Looking for the biaxial strain in the (001) plane that gives NiPdRu6Si4 (Pm) the wanted mean nearest-neighbour distance

This search looks for the biaxial strain in the (001) plane that brings the mean nearest-neighbour distance of NiPdRu6Si4 (Pm) to 2.416 Å (tolerance 0.001 Å). Calculations use MACE-MPA-0 in MACE. The available settings are limited to -2.25, -1.5, -0.75 and 0 %, and the answer must be sought among these.

At -0.75 % the first run comes out at 2.435 Å.

-2.25 % is the next setting to try, since the current value is too high and stretching a crystal usually moves its atoms apart. It comes out at 2.416 Å. That is within the tolerance, so the search stops here after two runs.